The runs below search 10 crystals of space group Cm for one with a maximum zone-centre phonon frequency without LO shift of 226.4 cm⁻¹, within 10.0 cm⁻¹. Candidates are taken in turn, and each is calculated with LDA in CP2K 2026.2. Each candidate's mean atomic mass was already known, and these values are collected below.

```
candidate   mean atomic mass (u)
AlCuBr2Cl2                    54
Ge2SnS3                       60
GePbSe3                      103
Ga3InAsN3                     55
TiMoS4                        45
Ga3InSb3As                    96
Si6GeSn5                      70
Si4GeSn3                      68
Zn2CdTe2S                     88
ZnHgSe2                      106
```

The choice of candidates followed a trend seen in earlier results for crystals of space group Cm, where a higher mean atomic mass mostly comes with a lower maximum zone-centre phonon frequency without LO shift. Calculating Ga3InAsN3 first yields a maximum zone-centre phonon frequency without LO shift of 608.2 cm⁻¹. To bring the value down, the search turns to ZnHgSe2, which has a higher mean atomic mass of 106 u. Its result is 219.5 cm⁻¹. That result matches the target of 226.4 cm⁻¹, so this crystal is the one that was sought.